Here we look for a crystal among 12 crystals of two elements with a maximum zone-centre phonon frequency without LO shift of 125.8 cm⁻¹, within 20.0 cm⁻¹, calculating the maximum zone-centre phonon frequency without LO shift with PBE in VASP candidate by candidate.

To guide the choice, the mean atomic mass is known for all candidates:

```
candidate	structure	mean atomic mass (u)
CuIr	P-3m1	128
NiPt	P4/mmm	127
TiGa3	I4/mmm	64
LaI3	P6_3/m	130
GeS2	Pa-3	46
SiO2	fluorite	20
HfMo2	cubic Laves	123
ErAs	rock salt	121
HfS2	Fd-3m	81
SiO2	P3_121	20
Ga2Pt	antifluorite	112
Mg2Ge	antifluorite	40
```

The choice here is guided by earlier results for crystals of two elements, where a higher mean atomic mass has mostly come with a lower maximum zone-centre phonon frequency without LO shift.

The first candidate is CuIr, and its maximum zone-centre phonon frequency without LO shift comes out as 231.8 cm⁻¹.

That is above the target. Next comes LaI3, with a higher mean atomic mass of 130 u, and it gives 118.7 cm⁻¹.

This crystal is within the tolerance, and the search is complete.